We want to know the biaxial strain in the (110) plane at which MgF2 (rutile) has a maximum zone-centre phonon frequency without LO shift of 499.7 cm⁻¹, to within 0.8 cm⁻¹. The runs below were done with r2SCAN in the unnamed code. Results can be looked up for the settings 0, +1, +2 and +3 %, but not for any intermediate setting.

At 0 %, the first run gives 517.5 cm⁻¹. The first run was made at an extreme setting, and the result was above the target. Only one side of the range is left to try. With +2 % the value is 502.2 cm⁻¹. That moved in the right direction but fell short, so we go on to +3 % and get 498.2 cm⁻¹. The closest result is 498.2 cm⁻¹, obtained with +3 %. That setting and its neighbour form the pair +2 % and +3 %, whose results bracket 499.7 cm⁻¹ without either falling within the tolerance. A straight line between them meets the target at approximately +2.6 %.